**The thickness of a film with (010) faces at which TlBiCl4 (Cmmm) reaches a target electron affinity**

This section searches for the thickness of a film with (010) faces that brings the electron affinity of TlBiCl4 (Cmmm) to 4.711 eV, within 0.020 eV. All runs use PBEsol in GPAW 26.7.0. The calculations are possible at 5.1, 10.1, 15.2 and 20.2 Å and at no other setting.

We start at 20.2 Å and obtain 4.852 eV. I start at one end of the range, and the result is too high. This leaves settings on one side only. With 15.2 Å, the value becomes 4.700 eV. Since the value is within the tolerance, the search ends.